We seek the biaxial strain in the (001) plane that brings the strain normal to the plane of Mg2ZnCdO4 (P4/mmm) to -2.43 %. The tolerance is 0.30 %. Calculations use LDA in VASP. Calculations are available only at -3, -1.5, +1.5 and +3 %.

At -3 %, the result is 2.83 %. So far the value is too high. The next setting is -1.5 %, chosen because a crystal that is stretched in a plane usually gets thinner across it. It gives 1.35 %.

Drawing a straight line through the last two results points to about +2.3 %. At the nearest setting, +3 %, the result is -2.38 %. This value is close enough to -2.43 %. The search is complete after three runs.